# Which of the germanium-doped crystals has the wanted substitution energy

Of 11 germanium-doped crystals, I want the one whose substitution energy is 0.9 eV, within 0.2 eV. Calculations with PBEsol in the unnamed code are done for one candidate at a time.

The following table shows the change in volume per atom of the candidates, as obtained in earlier calculations.

| candidate | crystal structure | defect | change in volume (%) |
|---|---|---|---|
| TiSi | Pnma | Ge-doped, cell of 32 atoms | 0.5 |
| Sr3SiO | Pnma | Ge-doped, cell of 40 atoms | 0.1 |
| Ca2NCl | R-3m | Ge-doped, cell of 28 atoms | 5.9 |
| Ga3Te4 | I4_1/amd | Ge-doped, cell of 28 atoms | 0.5 |
| NbAl3 | I4/mmm | Ge-doped, cell of 36 atoms | −0.2 |
| NaAlO2 | R-3m | Ge-doped, cell of 64 atoms | 1.5 |
| AcN | wurtzite | Ge-doped, cell of 48 atoms | 1.7 |
| InAgO2 | R-3m | Ge-doped, cell of 28 atoms | −2.1 |
| Al3Cu2 | P-3m1 | Ge-doped, cell of 30 atoms | 0.9 |
| Al4Bi2O9 | Pbam | Ge-doped, cell of 30 atoms | −1.0 |
| MnCN2 | R-3m | Ge-doped, cell of 32 atoms | 3.5 |

Earlier results for germanium-doped crystals show that those with a larger change in volume per atom mostly have a higher substitution energy. This guides the choice of the next candidate.

First candidate: Ge-doped NbAl3, with a substitution energy of 0.4 eV.

Since the value is too low, a larger change in volume per atom is needed. Ge-doped TiSi has 0.5 % and gives 0.4 eV.

The result is below the target. I turn to a crystal with a larger change in volume per atom, Ge-doped NaAlO2 (1.5 %), which gives 5.8 eV.

Too high, so I pick Ge-doped Al3Cu2, whose change in volume per atom is smaller at 0.9 %. Its result is 0.9 eV.

So this is the crystal that fits the target of 0.9 eV. The search ends after four runs.